We're looking among 11 crystals that contain silicon for one with a maximum atomic spin moment of 5.0 μB, to within 0.1 μB. We work through them one by one, using LAK in VASP 6.6.1. For the structures, we started from ones relaxed with PBEsol. For each candidate, the density of states near the Fermi level is already known from earlier calculations, as shown in the table.

| candidate | DOS within 0.2 eV of the Fermi level (states/eV per atom) |
|---|---|
| VPdPtSi (Pmc2_1) | 0.4 |
| Co2Ru2Si3Ge (Pm) | 0.4 |
| NdMn2Si2 (I4/mmm) | 0.6 |
| SmMn2Si2 (I4/mmm) | 0.8 |
| Hf2CoPt3Si4 (C222) | 0.4 |
| LaMn2Si2 (I4/mmm) | 0.6 |
| Co2Ni2SiGe (P3m1) | 0.5 |
| Fe2Si (P6_3/mmc) | 0.7 |
| ZrCoMoSi2 (I-4m2) | 0.6 |
| Hf2CoNi3Si4 (C222) | 0.4 |
| Co3RuSi4 (R3) | 0.3 |

Here's a helpful pattern: among crystals that contain silicon, the density of states near the Fermi level and the maximum atomic spin moment tend to rise together. A higher density of states near the Fermi level mostly means a larger maximum atomic spin moment.

1. We begin with Hf2CoPt3Si4 and get a maximum atomic spin moment of 1.3 μB.
2. Too low. Next is SmMn2Si2, whose density of states near the Fermi level is higher at 0.8 states/eV per atom, and it gives 5.0 μB.

So this is the crystal we were looking for.